Point defects in crystals that contain oxygen with a given change in volume per atom

Which of 14 point defects in crystals that contain oxygen has a change in volume per atom of 0.854 %, within 0.200 %? The change in volume per atom is calculated for one candidate at a time with PBEsol in VASP. Earlier calculations give the following distances to the site's neighbours for the candidates.

\begin{tabular}{lrrr}
\hline
candidate & crystal structure & defect & mean distance to neighbours (Å) \\
\hline
GeSn3O8 & Cmmm & In-doped, cell of 24 atoms & 2.1408 \\
Ga2O3 & C2/m & 12.5\% Sn & 2.0154 \\
Mg6ZnO7 & C2/m & Sb-doped, cell of 42 atoms & 2.3251 \\
Mg5ZnO6 & Cmmm & Bi-doped, cell of 24 atoms & 2.3318 \\
Ba2SrTi3O9 & Amm2 & 11.1\% N & 1.9953 \\
Zr4O & Pm-3m & S-doped, cell of 35 atoms & 2.4411 \\
SiO2 & C222\_1 & 4.17\% As & 2.3327 \\
LaCuO2 & R-3m & Zn-doped, cell of 32 atoms & 1.8435 \\
SnSiO4 & P2\_1 & Ga-doped, cell of 24 atoms & 2.0817 \\
YTaO4 & P2/c & Nb-doped, cell of 24 atoms & 2.0211 \\
InFe3O6 & R3 & Co-doped, cell of 40 atoms & 1.9248 \\
ScTaO4 & Pc & 12.5\% N & 2.1978 \\
Al2AsPO8 & I-4 & Hg-doped, cell of 24 atoms & 2.1445 \\
ZnO & wurtzite & As-doped, cell of 36 atoms & 2.3199 \\
\hline
\end{tabular}

The choice is guided by earlier results for point defects in crystals that contain oxygen, in which the change in volume per atom is mostly larger where the distance to the site's neighbours is larger. Bi-doped Mg5ZnO6 is taken first and gives 10.301 %. To lower the result, Zn-doped LaCuO2, with a smaller distance to the site's neighbours of 1.8435 Å, is calculated next: 0.541 %. From the last two results, a linear estimate gives a distance to the site's neighbours of about 1.8592 Å. The closest candidate left is Co-doped InFe3O6 (1.9248 Å), which gives -0.822 %. The result for Co-doped InFe3O6 moved away from the target, against the rule of thumb, so distance to the site's neighbours is not the only factor. To raise the result, Nb-doped YTaO4, with a larger distance to the site's neighbours of 2.0211 Å, is calculated next: -0.195 %. A straight line through the last two results puts the target at a distance to the site's neighbours of about 2.1822 Å. Of those left, ScTaO4 with 12.5% N comes nearest (2.1978 Å) and gives 0.922 %. This meets the target of 0.854 % within the tolerance, so the crystal is the one looked for.